Using r2SCAN+D4 in the unnamed code, I went through 11 crystals that contain oxygen one at a time to find one with a band gap of 4.8 eV, allowing 0.2 eV. Each candidate's mean atomic mass was known in advance and is given here.

```
candidate         mean atomic mass (u)
TiO2 (Pbca)                      26.62
TeO2 (Pbca)                      53.20
Ag2O3 (Fdd2)                     52.75
HgCr2O4 (spinel)                 52.65
Al2O3 (C2/m)                     20.39
B2O3 (P3_121)                    13.92
In2O3 (corundum)                 55.53
SiO2 (C2/c)                      20.03
SrO2 (I4/mmm)                    39.87
TeO2 (P4_12_12)                  53.20
K2CO3 (C2/c)                     23.03
```

Among crystals that contain oxygen, earlier results showed mean atomic mass and band gap mostly moving in opposite directions: a higher mean atomic mass usually meant a smaller band gap. This guided the choice.

First I calculated Al2O3. Its band gap was 5.6 eV. Too high, so I moved to a higher mean atomic mass and tried TiO2, whose mean atomic mass is 26.62 u. The result was 2.7 eV. A linear estimate from the previous two results put the target at a mean atomic mass near 22.11 u. Next was K2CO3, whose mean atomic mass of 23.03 u was the closest left, and it came out at 4.7 eV. The result was within the tolerance, so the search among the crystals ended here after three runs.